Calculations with PBE in VASP are used to locate the biaxial strain in the (001) plane at which the maximum atomic spin moment of Fe4CoPt3 (I4/mmm) reaches 2.809 μB to within 0.005 μB. Runs are limited to -1.2, 0, +1.2 and +2.4 %, and no intermediate settings are available.

We begin at 0 %, which gives 2.834 μB. This is too high, and a single run does not show which way to go, so a second run is made at +1.2 %. It gives 2.870 μB. From the last two runs, a linear estimate puts the target at roughly -0.8 %. The run at -1.2 %, the nearest available setting, gives 2.808 μB. This agrees with the target of 2.809 μB within the tolerance, and the search ends after three runs.